Calculations with HSE06 in the unnamed plane-wave code are used to identify which of 10 crystals of space group P4mm reaches a density of states near the Fermi level of 0.39 states/eV per atom, within 0.02 states/eV per atom, by taking the candidates one at a time. Before these calculations, the crystal structures had been relaxed with a different method, namely r2SCAN.

The mean atomic mass is already known for every candidate, and the table below lists it.

| candidate | mean atomic mass (u) |
|---|---|
| TiTaNbRu3 | 104.2 |
| TiNbAlW | 87.9 |
| TaAl3Cu2 | 64.8 |
| ZrTaNbRu3 | 111.4 |
| HfTaV2Ge2 | 101.1 |
| HfTaNbRu3 | 125.9 |
| Al3NiIrRu | 72.2 |
| ZrTaV2Ge2 | 86.6 |
| TiTaAlW | 109.9 |
| TiAlWMo | 88.7 |

Among crystals of space group P4mm, a higher mean atomic mass has mostly gone together with a higher density of states near the Fermi level in earlier results, and the search uses this to decide which candidate to try.

Taking ZrTaNbRu3 first, we obtain 0.75 states/eV per atom. Being above the target, the result points toward a lower mean atomic mass, so we calculate Al3NiIrRu (72.2 u) and find 0.19 states/eV per atom. If the last two results are joined by a straight line, the target falls at a mean atomic mass of about 86.2 u. The nearest candidate still available is ZrTaV2Ge2, at 86.6 u, with a result of 0.29 states/eV per atom. A straight line through the last two results puts the target at a mean atomic mass of about 101.0 u. Of the candidates left, HfTaV2Ge2 comes nearest, at 101.1 u, and it gives 0.27 states/eV per atom. The calculation for HfTaV2Ge2 goes against the rule of thumb, since the result moved away from the target. Other factors besides the mean atomic mass matter, but we continue the search. Being below the target, the result points toward a higher mean atomic mass, so we calculate TiTaAlW (109.9 u) and find 0.39 states/eV per atom. TiTaAlW meets the target with 0.39 states/eV per atom, after five runs in all.